Which of 8 crystals that contain germanium has a mean nearest-neighbour distance of 2.3140 Å, within 0.0200 Å? The mean nearest-neighbour distance is calculated with MACE-MPA-0+D3(BJ) in MACE, one candidate at a time. Already known for all candidates is the mean atomic mass, listed here:

| candidate | mean atomic mass (u) |
|---|---|
| ZrGeO4 (P4/nbm) | 38.0 |
| Ge2SiN4 (P2_1/m) | 32.8 |
| CdCu2GeS4 (Pmn2_1) | 55.0 |
| Ge2N2O (Cmc2_1) | 37.9 |
| Si2GeCO8 (P3) | 22.4 |
| Zn5Ge3O8 (Pm) | 42.0 |
| Ge5Sn3 (Pm) | 89.9 |
| ZnAl2GeO6 (P-3m1) | 28.8 |

For crystals that contain germanium, mean atomic mass and mean nearest-neighbour distance mostly rise together in earlier results. A higher mean atomic mass thus points to a larger mean nearest-neighbour distance. This rule is limited to crystals that contain germanium. Ge2SiN4 is calculated first and gives 1.7779 Å. Since the result is too low, the next choice is CdCu2GeS4, with a higher mean atomic mass of 55.0 u. The calculation gives 2.2919 Å. The value falls short. A higher mean atomic mass should help, so Ge5Sn3 (89.9 u) is next. It gives 2.5552 Å. The range from 55.0 u to 89.9 u is where the wanted mean atomic mass should lie. That range follows from the results so far and the rule that guided the search. It contains no untried candidate. The closest result was 2.2919 Å, for CdCu2GeS4. The search ends here without a match.